Using r2SCAN in the unnamed plane-wave code, we go through 14 crystals of space group P4/mbm one at a time, looking for a density of 7.244 g/cm³ within 0.300 g/cm³. The table below gives the mean atomic mass of each candidate, which is known beforehand.

```
candidate  mean atomic mass (u)
Ca3In2                     70.0
SnSeS                      76.6
MgHfO3                     50.2
Hf2TaSi2                  118.8
Ti2PtSi2                   69.4
La2InNi2                  102.0
La2Ni2Sn                  102.8
SiSeS                      46.4
Nb3C2                      60.5
Ti2MoGe2                   67.4
Zr2NbSi2                   66.3
Hf3B2                     111.4
Hf3Ge2                    136.1
Zr2TiSi2                   57.3
```

We can use a trend from earlier results. For crystals of space group P4/mbm, the density is mostly higher where the mean atomic mass is higher.

The first candidate, Ca3In2, comes out at 3.667 g/cm³. Since the result is below the target, we pick La2Ni2Sn, with a higher mean atomic mass of 102.8 u. Result: 7.601 g/cm³. A linear estimate from the last two results points to a mean atomic mass of roughly 99.8 u. The closest remaining candidate is La2InNi2, at 102.0 u, which gives 7.514 g/cm³. This is the crystal we were looking for, found after three runs.